# Finding the thickness of a hydrogen-capped film with (100) faces that gives SiSn (Pmma) the wanted band gap

I want to find the thickness of a hydrogen-capped film with (100) faces at which SiSn (Pmma) has a band gap of 0.616 eV, to within 0.060 eV. The runs use LDA in SIESTA 5.4.2. The setup allows runs at 4.1, 8.3, 12.4 and 16.6 Å, with no settings in between or beyond these.

I start at 4.1 Å, which gives 1.811 eV. The value from the first run, taken at an end of the range, was too high. The settings left to try all lie on the same side of it. Of these, 8.3 Å is next, with a result of 1.136 eV. The last step went the right way but not far enough, so the next run is at 12.4 Å. It gives 0.787 eV. Still short of the target in the same direction. The run at 16.6 Å gives 0.607 eV. The target of 0.616 eV is now met within the tolerance, so the search ends after four runs.